The question is at which biaxial strain in the (001) plane the strain normal to the plane of IrGe (Pnma) reaches 0.6 %, within 0.1 %. Calculations with r2SCAN in VASP 6.6.1 answer it. Calculations are available only at -1, -0.5, +0.5 and +1 %, so the answer must be chosen from these settings.

In the first run, at +1 %, the value obtained is −1.1 %. It is known that a crystal that is stretched in a plane usually gets thinner across it. The present value is too low, so the search moves to −0.5 % and obtains 0.6 %. This meets the target of 0.6 % within the tolerance, and no further runs are needed.